# Al2S3 (R-3c): density against share of Al replaced by In

The task is to find the share of Al replaced by In for which the density of Al2S3 (R-3c) equals 3.78 g/cm³, allowing 0.10 g/cm³. Runs are done with MACE-MPA-0 in MACE. Possible settings for the runs: 0, 25, 50, 75 and 100 % only.

Starting at 0 % gives 2.84 g/cm³. A value below the target at the end of the range leaves only one direction open. The run with 50 % comes next and gives 3.98 g/cm³. Between 0 % and 50 % the target must be crossed, so 25 % next. Result: 3.44 g/cm³. Between 25 % and 50 % there is no further setting, and the target of 3.78 g/cm³ sits between them. Neither result is within tolerance. Nearest: 50 %, giving 3.98 g/cm³. Interpolating linearly gives about 41 %.

Each of the runs above appears in the following table, in chronological order.

```
share replaced (%)  density (g/cm³)
0                              2.84
50                             3.98
25                             3.44
```